**Thickness of a film with (11-20) faces as a control on the ionisation energy of Al3GaSb4 (R3m)**

Using BLYP+D3 in SIESTA, the thickness of a film with (11-20) faces is varied until the ionisation energy of Al3GaSb4 (R3m) lies within 0.01 eV of 4.34 eV. The crystal structures had been relaxed with PBEsol before these calculations. The available settings were limited to 4.4, 6.5, 8.7 and 10.9 Å.

The search begins at 6.5 Å, with a result of 4.38 eV. The result lies above the target. To find out which way to move, the next run is made at 10.9 Å, which gives 4.34 eV. That result lies close enough to 4.34 eV, so no further run is needed.